For BaCaMg4As4 (P2/m), we want a band gap of 0.952 eV (within 0.010 eV) and ask which biaxial strain in the (001) plane gives it. Calculations with PBE in GPAW were used to find out. We did not relax the structures in this step. They had already been relaxed with PBEsol. The runs were limited to -2.4, -1.6, -0.8 and 0 %, so no other settings were available to us.

The run at 0 % comes out at 1.088 eV. The value from the first run, at the extreme setting, was too high. With only one direction left to go, we moved on to -0.8 %. This run gave 1.027 eV. A straight line through the last two runs reaches the target at about -1.78 %. The nearest setting we can use is -1.6 %, and it gives 0.954 eV. That lies within the tolerance of the target, so no more runs are needed.